Adjusting pressure to reach a set Fermi velocity for AlNi3 (Fm-3m)

Objective: a Fermi velocity of 3.17 ×10⁵ m/s ± 0.01 ×10⁵ m/s for AlNi3 (Fm-3m), reached by adjusting the pressure. Method: PBEsol, run in VASP. The search is confined to 0, 3, 6 and 12 GPa, since runs are possible at these settings only.

The first run, at 0 GPa, gives 3.12 ×10⁵ m/s.

Setting 6 GPa was chosen next. The first run, at the end of the available range, had given a value below the target, which leaves only settings on one side. The run with 6 GPa gives 3.20 ×10⁵ m/s.

Fitting a straight line to the last two results puts the target near 3.7 GPa. A run at 3 GPa, the nearest available setting, yields 3.16 ×10⁵ m/s.

This agrees with the target within tolerance, which ends the search.